A search over strain along [010] under uniaxial stress for the wanted volume per atom of MgZnO2 (Cm)

The goal is a volume per atom of 11.85 Å³ for MgZnO2 (Cm), within 0.01 Å³. We look for the strain along [010] under uniaxial stress that gives it. The runs use rigid-ion Morse in LAMMPS. The catch is that runs exist for -2.4, -1.2, 0, +1.2 and +2.4 % and for nothing in between.

The search begins at 0 %, which gives 11.88 Å³. Right now we are too high. From physics, stretching a crystal usually gives it more volume. So the next run should use -2.4 %. That run gives 11.80 Å³. From a straight line through the last two runs, the target sits at roughly -0.9 %. Running at -1.2 %, the closest option, gives 11.85 Å³. This is close enough to 11.85 Å³. We are done, after three runs.

Below is the full list of runs. Each row is one run, in the order it was made.

<table>
<tr><th>strain (%)</th><th>volume per atom (Å³)</th></tr>
<tr><td>0</td><td>11.88</td></tr>
<tr><td>-2.4</td><td>11.80</td></tr>
<tr><td>-1.2</td><td>11.85</td></tr>
</table>